### Target band gap among crystals of space group Cc

We search 11 crystals of space group Cc for a band gap of 5.013 eV within 0.100 eV. The band gap of each candidate is calculated separately with HSE06@PBE in GPAW. The crystal structures had been relaxed beforehand with a different method, r2SCAN.

Below, each candidate is listed with its known mean atomic mass.

```
candidate  mean atomic mass (u)
AlGa2P3                    43.2
Si5GeP8                    32.9
AgHgSbS3                   87.7
Si3Ge3N8                   29.6
ZnInSiN3                   41.7
SiO2                       20.0
AgHgBiS3                  102.3
Ga3As2P                    65.0
AlAgTeS                    73.6
Mg2HfGeO6                  39.6
AlB2N3                     15.1
```

We rely on a trend found in earlier results for crystals of space group Cc. A higher mean atomic mass there mostly comes with a smaller band gap. This trend informs which candidate to try.

For SiO2, the first candidate, the band gap is 7.532 eV. Too high a result calls for a higher mean atomic mass. The candidate Ga3As2P, at 65.0 u, gives 1.708 eV. A straight line through the last two results puts the target at a mean atomic mass of about 39.5 u. Of the remaining candidates, Mg2HfGeO6 comes nearest, with 39.6 u. It gives 4.969 eV. The result agrees with the target of 5.013 eV within the tolerance. This crystal is the one looked for.